Using GPAW with PBE, we screen 10 films with (110) faces one by one for a surface energy of 0.594 J/m² within 0.090 J/m². The mean nearest-neighbour distance of each candidate is known from earlier calculations, as listed below.

```
candidate      crystal structure    film  mean nearest-neighbour distance (Å)
Ti3Mo4(110)                 C2/m   4.2 Å                                2.456
GaCo(110)              CsCl type  12.2 Å                                2.464
TaAlNiRu(110)               P4mm   4.3 Å                                2.503
RbKAu2(110)              Heusler  14.5 Å                                3.500
AlSb(110)            zinc blende  13.2 Å                                2.680
TiSnTe4(110)                Imma  11.4 Å                                2.747
TiVSi4(110)                 F222   6.1 Å                                2.460
BAs(110)             zinc blende  11.9 Å                                2.057
MnInNi2(110)             Heusler   6.4 Å                                2.540
V2BC(110)                 P4/mmm   4.2 Å                                2.068
```

The choice is guided by earlier results for films with (110) faces: those with a larger mean nearest-neighbour distance mostly have a lower surface energy.

MnInNi2(110) is tried first, with a surface energy of 1.349 J/m². This is too high, so a crystal with a larger mean nearest-neighbour distance follows: TiSnTe4(110) (2.747 Å), giving 0.121 J/m². The linear estimate is a mean nearest-neighbour distance of about 2.667 Å. AlSb(110), whose mean nearest-neighbour distance is 2.680 Å, comes nearest and gives 0.552 J/m². The search stops here: this is the crystal sought.